Band gap of Si5SnC6 (P3m1) as a function of strain along [1-100] under uniaxial stress

The aim is to set the strain along [1-100] under uniaxial stress so that Si5SnC6 (P3m1) reaches a band gap of 1.62 eV, to within 0.03 eV. Calculations with HSE06@PBE in GPAW 26.7.0 are used for this. The geometries come from an earlier relaxation with PBEsol. The available settings are -3, -2, -1 and 0 %. No others can be run.

To begin, we take -2 %. This yields 1.23 eV. The value is below the target. To find out which way to move, we add a run at -1 %. This gives 1.42 eV. A straight line through the last two runs reaches the target at about +0.1 %. The nearest setting available is 0 %. It gives 1.61 eV. That is close enough to 1.62 eV. The search stops after three runs.